This entry records the search for a crystal, among 12 crystals that contain chlorine, with a maximum zone-centre phonon frequency without LO shift of 360.3 cm⁻¹, within 10.0 cm⁻¹. The maximum zone-centre phonon frequency without LO shift is calculated with PET-OMat-S in UPET, one candidate at a time.

Each candidate is listed below with its previously known mean atomic mass.

```
candidate	structure	mean atomic mass (u)
Cs2Ge2Br3Cl3	P-4m2	75.7
CsSnI2Cl	Pmmm	108.2
NaHgCl2	P4/mmm	73.6
Au4BN2Cl	P4/mmm	107.8
Na3VP2Cl2	Fmm2	31.6
Li2FeCl4	Cmmm	30.2
Cs2GePbCl6	P4/mmm	75.8
Ni2Sb2PCl	P2_1	71.2
Cs2CrAgCl6	P-3m1	63.8
Li5BrCl4	R-3m	25.6
BaNa2NCl	P4/mmm	46.6
K2AuPCl6	Fm-3m	51.9
```

The search is guided by earlier results for crystals that contain chlorine: in these, a higher mean atomic mass is mostly accompanied by a lower maximum zone-centre phonon frequency without LO shift.

The first candidate is Na3VP2Cl2, whose maximum zone-centre phonon frequency without LO shift comes out as 494.0 cm⁻¹.

With the value too high, BaNa2NCl is chosen next for its higher mean atomic mass of 46.6 u. The calculation returns 359.5 cm⁻¹.

The result is within the tolerance, and the search ends with this crystal.